# The Young's modulus of crystals of space group P-4m2: locating a target value

Which of the 12 crystals of space group P-4m2 has a Young's modulus of 32.6 GPa? A result within 4.0 GPa is accepted, and the Young's modulus is obtained for each candidate separately from WC calculations in SIESTA.

The table below lists the volume per atom of the candidates, taken from earlier calculations.

| candidate | volume per atom (Å³) |
|---|---|
| MgCdO2 | 14.1 |
| CuAgI2 | 29.7 |
| Ga3CuP2Te2 | 23.8 |
| MgZnCd2O4 | 14.0 |
| SiGe3 | 22.6 |
| In2BiAs | 33.4 |
| AlInSbP | 27.4 |
| In4Sb3P | 32.5 |
| CuInS2 | 21.1 |
| HgCdSe2 | 29.3 |
| GaAlP2 | 20.6 |
| TlCuTe2 | 31.6 |

Among crystals of space group P-4m2, a larger volume per atom has mostly been found to go with a lower Young's modulus. The choice of candidates is guided accordingly. CuInS2 is calculated first. The result is 69.8 GPa. Since the result exceeds the target, the next candidate should have a larger volume per atom. HgCdSe2 is chosen (29.3 Å³), and 33.0 GPa is obtained. Since the target of 32.6 GPa is met within the tolerance, this crystal is taken as the answer.